Selecting by effective electron mass among crystals of three elements

The task is to identify, from 11 crystals of three elements, a crystal whose effective electron mass equals 2.54 mₑ within 0.09 mₑ. I proceed candidate by candidate, calculating the effective electron mass with LDA+U in SIESTA 5.4.2. The atomic positions and cell shapes are those obtained by an earlier relaxation with r2SCAN.

The following table summarises the band gap of each candidate, taken from calculations carried out earlier.

| candidate | band gap (eV) |
|---|---|
| TiGe3O8 (C2/m) | 1.9 |
| HfTiO4 (Pc) | 3.1 |
| MgSnO3 (P4mm) | 1.2 |
| BaSnO3 (I4/m) | 1.4 |
| ZrHfO4 (Pc) | 3.7 |
| TiSiO4 (F-43m) | 4.2 |
| MgZrO3 (P4mm) | 2.3 |
| PbZrO3 (cubic perovskite) | 2.2 |
| MnCO3 (R-3c) | 3.5 |
| SnSiO4 (I-4) | 3.4 |
| HfSnO4 (Pnc2) | 2.8 |

In earlier results for crystals of three elements, the band gap and the effective electron mass have mostly risen together, a larger band gap going with a larger effective electron mass. I follow this trend in picking the next candidate.

1. A first calculation, for MgSnO3, gives 0.20 mₑ.
2. As the value is too low, I went on to HfSnO4, whose band gap of 2.8 eV is larger. The calculation gives 0.43 mₑ.
3. The result is below the target. Moving to a larger band gap, I took ZrHfO4, at 3.7 eV, which gives 1.84 mₑ.
4. From the last two results, a linear estimate gives a band gap of about 4.1 eV for the target. The candidate left with the closest band gap is TiSiO4 (4.2 eV), and it gives 4.55 mₑ.

In all, I made four runs in this search. On the evidence of those runs and of the rule by which candidates were chosen, the crystal I was seeking should have a band gap between 3.7 eV and 4.2 eV, but no candidate left untried lies in that interval. The closest value among my results was 1.84 mₑ, obtained for ZrHfO4.